The aim here is to find the share of Mn replaced by Fe at which LiMnAsO4 (Pnma) has a lattice parameter a of 10.6876 Å, within 0.0080 Å. The lattice parameter a was calculated with PBE in the unnamed plane-wave code. The setting can take only the values 0, 25, 75 and 100 %, and no other values were available for the calculations.

Starting at 75 %, we obtain 10.7270 Å. This is too high, and a single run does not show in which direction to move, so a second run was made at 0 %. It gives 10.8361 Å. The last step went in the wrong direction, so the next run is on the other side, at 100 %. It gives 10.6825 Å. This value is close enough to the target of 10.6876 Å, and no further runs are needed.

Each run mentioned in the text appears in the table below, arranged in the order of calculation.

| share replaced (%) | a (Å) |
|---|---|
| 75 | 10.7270 |
| 0 | 10.8361 |
| 100 | 10.6825 |